For Pt3IrMo4 (Pmm2), the biaxial strain in the (001) plane is sought at which the density equals 16.316 g/cm³ to within 0.030 g/cm³. The runs use PET-MAD-S 1.6 in UPET 0.3.1. Calculations can be done at -2.25, -1.5, -0.75 and 0 % and at no other setting.

The first run, at 0 %, gives 16.048 g/cm³.

It is known that stretching a crystal usually lowers its density. With the current value too low, the search continues at −1.5 %, which yields 16.382 g/cm³.

Since the target falls between the results at −1.5 % and 0 %, a run at −0.75 %, which lies between the two, comes next and gives 16.213 g/cm³.

The neighbouring settings −1.5 % and −0.75 % give results on either side of 16.316 g/cm³, but neither lies within the tolerance. The closer of the two is −1.5 %, with 16.382 g/cm³. A straight line between the two results reaches 16.316 g/cm³ at about −1.21 %.